## Finding a match for a given band gap in crystals that contain fluorine

Which of these 15 crystals that contain fluorine has a band gap of 2.780 eV, within 0.200 eV? We calculate the band gap one candidate at a time, using r2SCAN+rVV10 in VASP. The input structures had already been relaxed using PBE+D3(BJ).

Known mean atomic mass for all candidates:

| candidate | structure | mean atomic mass (u) |
|---|---|---|
| AlH4NF4 | I4/mcm | 12.1 |
| SbI3Cl2F6 | P-1 | 57.3 |
| TiF4 | I4/mmm | 24.8 |
| TaSbAs2F2 | P-6m2 | 81.8 |
| InH4NF4 | I4/mcm | 20.9 |
| TaAsF | P3m1 | 91.6 |
| Ca2SnPbF8 | P4mm | 46.5 |
| Ca2CdSnF8 | P4mm | 38.6 |
| SbI3F8 | P-1 | 54.5 |
| Na4SrSe2F2 | P4/mmm | 41.7 |
| BiF5 | I4/m | 50.7 |
| Ta2PN2F | Pc | 73.3 |
| ZnPbF6 | P4/mmm | 48.3 |
| SbOF | P2_1/c | 52.3 |
| Rb4SrSe2F2 | P4/mmm | 69.5 |

Earlier results for crystals that contain fluorine show that a higher mean atomic mass mostly goes with a smaller band gap. This guides the choice.

TiF4 is calculated first and gives 3.471 eV. Above target. Next candidate: Ca2CdSnF8, whose mean atomic mass is higher at 38.6 u. Result: 2.794 eV. This is the crystal in question, and the search is done.